Matching a wanted density within crystals that contain bromine

The task is to find, among 11 crystals that contain bromine, a crystal whose density is 3.919 g/cm³ within 0.100 g/cm³. Calculations with PBE in Quantum ESPRESSO 7.5 treat one candidate after another. For every candidate, the mean atomic mass is known in advance:

\begin{tabular}{lrr}
\hline
candidate & structure & mean atomic mass (u) \\
\hline
K2BrCl & R-3m & 48.39 \\
GePbBr4 & C2/m & 99.91 \\
Hg4PTe2Br & Pmm2 & 146.05 \\
Rb3BrCl2 & P-6m2 & 67.87 \\
CdIBr & P4/nmm & 106.40 \\
NaAgBrCl & R3m & 61.55 \\
K6IBrO2 & P4/mmm & 47.34 \\
SrLi4Se2Br2 & P4/mmm & 48.13 \\
SrBr2 & fluorite & 82.48 \\
Mg4PTe2Br & Pmm2 & 57.91 \\
Cs2InBiBr4Cl2 & I4/mmm & 98.01 \\
\hline
\end{tabular}

Earlier results for crystals that contain bromine show that those with a higher mean atomic mass mostly have a higher density. This guides the choice among the candidates.

For K2BrCl, calculated first, the result is 2.300 g/cm³. To raise the result, we choose SrBr2, whose mean atomic mass of 82.48 u is higher. The calculation gives 3.977 g/cm³. This result lies within the tolerance, which identifies the crystal being searched for.